Here the target is a lattice parameter a of 3.7005 Å, within 0.0300 Å. There are 11 crystals of space group Pmmm that contain sulfur to choose from. We work through them one at a time with PBE in the unnamed code.

The table below gives the known mean atomic mass of each candidate.

| candidate | mean atomic mass (u) |
|---|---|
| Cd3Hg3Te5S | 134.1 |
| YCd4SbS3O | 77.2 |
| Cd3Ge3Te5S | 102.1 |
| Ge3Pb3Te5S | 125.8 |
| HfTi2VS8 | 48.5 |
| MgZnCd2S4 | 55.3 |
| Sn3Pb3Te5S | 137.3 |
| SiSn3S8 | 53.4 |
| SnPb3Se2S2 | 120.3 |
| Cd3Pb3Te5S | 135.7 |
| Zn3Cd3Te5S | 100.3 |

Among crystals of space group Pmmm that contain sulfur, a higher mean atomic mass mostly goes with a larger lattice parameter a. We use this to choose the next candidate.

First up is Ge3Pb3Te5S, with a result of 4.4299 Å. The result is above the target. We move to MgZnCd2S4, with a lower mean atomic mass of 55.3 u. Its result is 3.7881 Å. Too high. The next candidate should have a lower mean atomic mass. We take HfTi2VS8 (48.5 u), which gives 3.4616 Å. A straight line through the last two results puts the target at a mean atomic mass of about 53.5 u. Of the candidates left, SiSn3S8 comes nearest, at 53.4 u, and it gave 3.6796 Å. That matches 3.7005 Å. The search ends after four runs.